### Setting the density of ReW3 (Immm) by means of strain along [010] under uniaxial stress

At which strain along [010] under uniaxial stress does the density of ReW3 (Immm) come to 19.757 g/cm³, within 0.010 g/cm³? The search answers this with PBEsol calculations in SIESTA 5.4.2. Calculations are available only at -1.6, -0.8, 0, +0.8 and +1.6 %.

The starting point is 0 %. There the value is 19.781 g/cm³.

A result that is too high calls for a change of setting. The change is chosen because stretching a crystal usually lowers its density. +0.8 % is taken next. It yields 19.721 g/cm³.

0 % and +0.8 % are neighbouring settings. The target of 19.757 g/cm³ lies between their results. Neither result is within the tolerance. The closer one is 0 %, with 19.781 g/cm³. A straight line between the two results reaches the target at about +0.32 %.